Using PET-MAD-S 1.6 in UPET 0.3.1, we look for the biaxial strain in the (010) plane at which Nb3AsP2 (Cm) has a density of 6.805 g/cm³, give or take 0.010 g/cm³. The workflow supports runs at -1, 0, +1 and +2 % and at no other settings.

To begin with, we calculate at −1 % and get 7.045 g/cm³. So far the result is too high. We know that stretching a crystal usually lowers its density, and that points the search toward 0 %. The run with 0 % gave 6.969 g/cm³. From a straight line through the two latest points, the target should lie near +2.2 %. At +2 %, the nearest available setting, we get 6.809 g/cm³. That is inside the tolerance for a target of 6.805 g/cm³, so we stop after three runs.